Candidate by candidate, MACE-MPA-0 calculations in MACE test 12 crystals that contain gallium for a Young's modulus within 7.0 GPa of 224.8 GPa. Earlier work has calculated the volume per atom for all candidates. The table lists them.

<table>
<tr><th>candidate</th><th>volume per atom (Å³)</th></tr>
<tr><td>La2TiGaO6 (P4/mmm)</td><td>12.2</td></tr>
<tr><td>Ga3SbAsP (Cm)</td><td>24.4</td></tr>
<tr><td>Al2GaIn3Cu6O12 (P-31m)</td><td>12.5</td></tr>
<tr><td>Th2GaH4 (I4/mcm)</td><td>13.4</td></tr>
<tr><td>Al2Ga3InN6 (P3m1)</td><td>12.0</td></tr>
<tr><td>Ga2In2Sb3P (Cm)</td><td>30.4</td></tr>
<tr><td>Ga3InSb4 (Pmm2)</td><td>31.3</td></tr>
<tr><td>ScGa2N3 (Cm)</td><td>12.5</td></tr>
<tr><td>Al2GaAs3 (Cm)</td><td>23.5</td></tr>
<tr><td>Mn3Ga2Co6Si (I4/mmm)</td><td>11.6</td></tr>
<tr><td>Al2GaBSb4 (Pmm2)</td><td>26.8</td></tr>
<tr><td>Al2GaSb2As (Cm)</td><td>27.5</td></tr>
</table>

Earlier data on crystals that contain gallium suggest that the volume per atom and the Young's modulus move apart: a larger volume per atom mostly comes with a lower Young's modulus. The choice of candidates follows this.

1. We begin with Al2GaBSb4, which gives 62.8 GPa.
2. Since the value lies below the target, we choose Mn3Ga2Co6Si for its smaller volume per atom, 11.6 Å³. Its result is 243.9 GPa.
3. The last two results, joined by a straight line, suggest a volume per atom of about 13.2 Å³. Among those left, Th2GaH4 (13.4 Å³) fits best. Its result is 141.8 GPa.
4. A linear estimate places the target at a volume per atom of about 11.9 Å³. The candidate nearest to that is Al2Ga3InN6, at 12.0 Å³, and it gives 229.6 GPa.

That matches the target of 224.8 GPa, and the search ends after four runs.